Setting the minimum direct gap of Mo2Se3S (P-3m1) by varying the biaxial strain in the (0001) plane

Our question concerns Mo2Se3S (P-3m1): which biaxial strain in the (0001) plane yields a minimum direct gap of 1.408 eV within 0.020 eV? We proceed by running r2SCAN+rVV10 calculations in VASP 6.6.1. The geometries used here come from an earlier relaxation with r2SCAN+D3(BJ). Calculations are available only at -1.5, -0.75, 0, +0.75 and +1.5 %, so the answer has to be one of these settings.

A first calculation at 0 % yields 1.475 eV.

This is too high, and a single run does not tell us which way to move, so a second run is made at +0.75 %. It gives 1.402 eV. This lies within the tolerance, so 1.408 eV counts as reached after two runs in total.